This entry records a search for the strain along [110] under uniaxial stress at which MnFeCo3Ni3 (P4mm) attains a density of 9.029 g/cm³ to within 0.007 g/cm³, using PBEsol in VASP 6.6.1. Calculations for this entry are available only at -1, 0, +1 and +2 %.

A first calculation at -1 % returns 9.166 g/cm³. The value so far is too high, and since stretching a crystal usually lowers its density, the next setting to try is +1 %, which gives 9.073 g/cm³. Taking a straight line through the previous two runs, the target falls at about +1.9 %, and the closest setting that can be used, +2 %, produces 9.030 g/cm³. This result lies within the tolerance, and the search ends.

For reference, every run mentioned so far appears below, in the sequence in which it was performed.

| strain (%) | density (g/cm³) |
|---|---|
| -1 | 9.166 |
| 1 | 9.073 |
| 2 | 9.030 |